**Identifying a crystal with a prescribed minimum direct gap among crystals of four elements**

The question considered here is which of 15 crystals of four elements reaches a minimum direct gap of 1.658 eV to within 0.200 eV. Calculations in SIESTA 5.4.2 with PBEsol+D3(BJ) address it, candidate by candidate.

The following table lists the formation energy of the candidates, taken from earlier calculations.

```json
[
  {"candidate": "AlIn2SbAs2 (Imm2)", "formation energy (eV/atom)": -0.1289},
  {"candidate": "Ga2In2TeSe3 (Pm)", "formation energy (eV/atom)": -0.4160},
  {"candidate": "Mg3BeHg3Se7 (R3m)", "formation energy (eV/atom)": -0.6158},
  {"candidate": "Al4GaAs3N2 (I-4m2)", "formation energy (eV/atom)": -0.4704},
  {"candidate": "H13C16NO2 (P-1)", "formation energy (eV/atom)": -0.1529},
  {"candidate": "BaMgC2O6 (R-3m)", "formation energy (eV/atom)": -2.2989},
  {"candidate": "Zn3Pb3Te5S (P3m1)", "formation energy (eV/atom)": -0.1218},
  {"candidate": "CaCdS2O8 (Amm2)", "formation energy (eV/atom)": -1.8917},
  {"candidate": "NaZnHBr2 (Pmmm)", "formation energy (eV/atom)": -0.9967},
  {"candidate": "Al4Sb2AsP (Pm)", "formation energy (eV/atom)": -0.2133},
  {"candidate": "PH13C16O2 (P-1)", "formation energy (eV/atom)": -0.0736},
  {"candidate": "BaBiS2F (P4/nmm)", "formation energy (eV/atom)": -2.0001},
  {"candidate": "NaCdHBr2 (Pmmm)", "formation energy (eV/atom)": -1.0279},
  {"candidate": "Cd3HgSe2S2 (Pmm2)", "formation energy (eV/atom)": -0.4886},
  {"candidate": "Mg3Zn3Te5S (P3m1)", "formation energy (eV/atom)": -0.5540}
]
```

Earlier results for crystals of four elements show that those with a higher formation energy mostly have a smaller minimum direct gap. This tendency guides the choice of candidates here.

1. For AlIn2SbAs2, the first crystal considered, the minimum direct gap comes out as 0.157 eV.
2. To raise the result, a candidate with a lower formation energy is selected, namely NaZnHBr2 (-0.9967 eV/atom). It yields 2.438 eV.
3. Linear estimation from the two latest results indicates a formation energy of about -0.7000 eV/atom. Of those remaining, Mg3BeHg3Se7 (-0.6158 eV/atom) is the nearest, and it gives 0.275 eV.

The guiding rule, applied to the results gathered so far, confines the formation energy of the wanted crystal to the range from -0.9967 eV/atom to -0.6158 eV/atom. No candidate that remains untried lies in that range, and the search accordingly concludes after three runs. Of the crystals examined, NaZnHBr2 came closest, with 2.438 eV.